This section follows a search for the pressure at which the volume per atom of CrCoBr4 (Cmmm) equals 21.283 Å³ within 0.100 Å³, using PBEsol in VASP. The calculations can only be run at the following settings: 0, 2, 4 and 6 GPa.

The search begins at 0 GPa, where the value is 22.357 Å³. As pressure lowers the volume per atom, and the present value is too high, the search moves towards 2 GPa. With this setting we obtain 21.530 Å³. We continue in the same direction to 4 GPa, since the last step did not go far enough, and obtain 20.855 Å³. No setting meets the tolerance. The target of 21.283 Å³ falls between the results for the neighbouring settings 2 GPa and 4 GPa, and there is no setting between these two to try. Of the two, 2 GPa comes closer, giving 21.530 Å³. Interpolating linearly, we would expect the target near 2.7 GPa.